Screening crystals that contain barium for a particular band gap

Which of 15 crystals that contain barium has a band gap of 3.28 eV, within 0.10 eV? The band gap is calculated with PBE in CP2K 2026.2, one candidate at a time. Previous calculations have established the formation energy of all the candidates, which are summarised in the table below.

```
candidate      structure  formation energy (eV/atom)
Ba3ZrTi2O9          Amm2                       −3.14
BaTiS3               R3m                       −1.63
BaSrZrTiO6           I-4                       −3.20
Ba2MnSnO6          P-3m1                       −2.10
Ba2SrIrO6          Fm-3m                       −2.09
BaZrSi3O9          P-6c2                       −3.00
BaCaMg2Zn2          Amm2                       −0.13
BaCdCl2F2           R-3m                       −2.07
BaSrTiSnO6          Pmm2                       −2.58
KBa4P3O           I4/mcm                       −1.30
BaCaTi4Pb2O12       Amm2                       −2.72
CsKBa4As2Br4        Imm2                       −1.63
BaSrZrPbO6         F-43m                       −2.46
BaNaTiBiO6         F-43m                       −2.00
Ba3ZrHf2O9        P4/mmm                       −3.39
```

Among crystals that contain barium, previous calculations indicate that a higher formation energy usually goes with a smaller band gap. This trend informs which candidate to examine next.

The first calculation, for BaSrTiSnO6, yields 2.13 eV.

The last result lies below the target, which points to a crystal with a lower formation energy. Ba3ZrHf2O9, at −3.39 eV/atom, produces 3.24 eV.

This crystal is therefore the one sought, and the search ends here.